Among 10 sheets that contain hafnium, we seek one with a band gap of 1.067 eV within 0.040 eV. The calculations use PBE+D3(BJ) as implemented in GPAW, one candidate at a time.

For each candidate, the mean nearest-neighbour distance is known from previous calculations. These values are shown below.

| candidate | form | mean nearest-neighbour distance (Å) |
|---|---|---|
| HfTaSe4 | 2 layers | 2.616 |
| HfSn2S6 | single layer | 2.563 |
| ZrHf3Se8 | 2 layers | 2.672 |
| ZrHf2Ti2S10 | single layer | 2.464 |
| Hf3SnSe8 | 2 layers | 2.681 |
| ZrHf4S10 | 2 layers | 2.544 |
| HfCdCl6 | 3 layers | 2.489 |
| ZrHf2TaSe8 | single layer | 2.640 |
| Hf2VSe6 | single layer | 2.593 |
| HfSnSe2S2 | single layer | 2.612 |

The choice of candidates follows a trend in earlier results for sheets that contain hafnium. There, a larger mean nearest-neighbour distance mostly comes with a smaller band gap.

The first candidate is Hf3SnSe8. Its band gap comes out as 0.000 eV. The value lies below the target, so we move to a smaller mean nearest-neighbour distance. HfSnSe2S2 has 2.612 Å and gives 0.000 eV. The result undershoots. A smaller mean nearest-neighbour distance should help, so we take ZrHf4S10 (2.544 Å). It returns 1.070 eV. This lies within the tolerance, so this crystal is the one looked for.